For WSiGe (Cmmm), the work function depends on the thickness of a film with (010) faces. The aim is a work function of 4.590 eV, within 0.005 eV. We calculate it with LDA in the unnamed plane-wave code. Calculations are available only at the following settings: 4, 8, 11.9 and 15.9 Å.

The first setting is 4 Å. It gives 4.666 eV.

The value from the first run is too high. That run used the outermost setting, so nothing lies further in that direction. We therefore turn to 11.9 Å, and obtain 4.588 eV. The target of 4.590 eV is thus met. The search required two runs.